The question is which of 11 crystals of four elements has a minimum direct gap of 1.70 eV, within 0.20 eV. We calculate the minimum direct gap for one candidate at a time, with r2SCAN+D4 in VASP 6.6.1. We took the crystal structures from an earlier relaxation with PBEsol.

The following table gives the known mean atomic mass of the candidates.

| candidate | structure | mean atomic mass (u) |
|---|---|---|
| CaZnCd2O4 | Amm2 | 49.28 |
| KAl2TlF8 | Cmmm | 37.45 |
| RbNaCO3 | P3m1 | 28.08 |
| CsHClF | Ima2 | 47.09 |
| ZnCdHgS3 | P3m1 | 79.09 |
| CsAlSiO4 | Pna2_1 | 36.00 |
| MgZnCd2O4 | Amm2 | 47.31 |
| AlInCdO4 | R3m | 45.46 |
| Al2GaInP4 | R3m | 45.30 |
| CdBiBrO2 | P2_1/m | 86.66 |
| Mg2ZnCdO4 | P4mm | 36.30 |

Previous results for crystals of four elements suggest a rule we can use here: a higher mean atomic mass mostly comes with a smaller minimum direct gap. We pick candidates accordingly.

We begin with MgZnCd2O4. Result: 0.84 eV. The value falls short of the target. A candidate with a lower mean atomic mass is KAl2TlF8 (37.45 u), and its result is 6.49 eV. Joining the two latest results by a straight line, we expect the target near a mean atomic mass of 45.81 u. We take AlInCdO4, whose mean atomic mass of 45.46 u is nearest, and obtain 1.60 eV. The search is complete: this is the crystal we were after, found after three runs.